Search among crystals that contain phosphorus for a target estimated Vickers hardness

Among 10 crystals that contain phosphorus, we look for one with an estimated Vickers hardness of 13.3 GPa within 0.3 GPa. The estimated Vickers hardness is calculated for one candidate at a time with PET-OMat-S in UPET.

For each candidate, the bulk modulus has been calculated before. These values are summarised in the table that follows.

| candidate | structure | bulk modulus (GPa) |
|---|---|---|
| Al3P2N | P3m1 | 95 |
| Al2B2AsP3 | Amm2 | 106 |
| Al3AsPN | P3m1 | 87 |
| Al2In5Sb2P5 | R3m | 54 |
| GaP | wurtzite | 77 |
| Al2Ga3Sb2As2P | Cm | 57 |
| AlB3P4 | Amm2 | 123 |
| GaBP2 | P3m1 | 102 |
| GaBSbP | I2_12_12_1 | 85 |
| Ga6Sb3As2P | P3m1 | 52 |

Earlier results for crystals that contain phosphorus show that those with a higher bulk modulus mostly have a higher estimated Vickers hardness. This guides the choice among the candidates.

1. The first candidate is GaBSbP, with an estimated Vickers hardness of 7.9 GPa.
2. The result is below the target. A higher bulk modulus is chosen next: AlB3P4, with 123 GPa, which gives 13.4 GPa.

This value is within the tolerance. The search ends with this crystal, after two runs.